Using PBE in GPAW 26.7.0, I looked for the biaxial strain in the (0001) plane that brings the band gap of Ge2Sb2Te5 (P-3m1) to 0.234 eV, to within 0.005 eV. The structures used here come from an earlier relaxation with rev-vdW-DF2, not with the method used for these values. Keep in mind that we can run it at 0, +1.5, +3 and +4.5 %, and at no other setting.

The first run was at 0 %, with a result of 0.250 eV.

Next comes +1.5 %, with a result of 0.245 eV. The reason for this choice is that the first run, at an end of the available settings, gave a value that was too high, which leaves only one side open.

The linear estimate from the two latest runs is about +4.8 %. At +4.5 %, the nearest setting available, the result was 0.146 eV.

Between +1.5 % and +4.5 % the result passes the target, so +3 % was next. It came out at 0.219 eV.

+1.5 % and +3 % are neighbouring settings, and the target of 0.234 eV lies between their results, but neither comes within the tolerance. The closer of the two is +1.5 %, at 0.245 eV. A straight line between the two results would reach 0.234 eV at about +2.1 %.